Target: maximum atomic spin moment = 2.60 μB ± 0.10 μB. Candidates: 9 films with (001) faces that contain nickel. Method: PBEsol in VASP, one candidate per run. For each candidate, the mean nearest-neighbour distance is available from earlier calculations. The values are these:

```
candidate      crystal structure                     film  mean nearest-neighbour distance (Å)
Ni4Pd(001)                  C2/m                   10.6 Å                               2.4283
FeNi2Ru(001)                   –   8 Å, Ru at the surface                               2.4024
Ni3Pt2(001)                 C2/m                    4.1 Å                               2.4734
Fe3CoNi(001)                   –  13 Å, Co at the surface                               2.4044
NiCu4Ru2(001)                  –   8 Å, Ru at the surface                               2.4929
MgNiO2(001)                    –   8 Å, Ni at the surface                               2.0585
NiSnTe2(001)                   –  13 Å, Ni at the surface                               2.6502
FeNi(001)                   C2/m                   17.0 Å                               2.4010
MnFeNi2(001)                   –   8 Å, Mn at the surface                               2.4105
```

Among films with (001) faces that contain nickel, a larger mean nearest-neighbour distance has in earlier results mostly gone with a smaller maximum atomic spin moment. The choice of candidates follows this rule. Starting with FeNi(001), the calculated maximum atomic spin moment is 2.88 μB. Too high. Next: Ni4Pd(001), with a larger mean nearest-neighbour distance (2.4283 Å). Result: 0.77 μB. The result falls short of the target. The next candidate has a smaller mean nearest-neighbour distance: FeNi2Ru(001) (2.4024 Å), giving 2.63 μB. This is the crystal sought. The search is complete after three runs.